Which of 9 crystals of space group I-4 has a bulk modulus of 156.44 GPa, within 8.00 GPa? The bulk modulus is calculated for one candidate at a time with SevenNet-l3i5 in SevenNet 0.13.0. The table lists the mean nearest-neighbour distance of every candidate, taken from earlier calculations.

```
candidate	mean nearest-neighbour distance (Å)
ScSbO4	1.900
Si4PbC5	1.930
ZrHfSiGeO8	1.801
Si4SnC5	1.926
Si4GeC5	1.907
Sc2CdTe4	2.818
HfSi4C5	1.913
ZrHfGe2O8	1.853
AlTlCdTe4	2.736
```

Trend from earlier results, limited to crystals of space group I-4: larger mean nearest-neighbour distance, mostly lower bulk modulus. Candidates are picked accordingly.

1. The first candidate is Si4SnC5, with a calculated bulk modulus of 190.18 GPa.
2. The value is above the target, so Si4PbC5 comes next. Its mean nearest-neighbour distance, 1.930 Å, is larger, and its result is 179.94 GPa.
3. Since the value is above the target, a candidate with a larger mean nearest-neighbour distance follows: AlTlCdTe4, at 2.736 Å. Result: 22.76 GPa.

After three runs, no match was found. The results so far and the rule that guided the search place the wanted mean nearest-neighbour distance between 1.930 Å and 2.736 Å, and no untried candidate falls in that range. The closest result was that of Si4PbC5, at 179.94 GPa.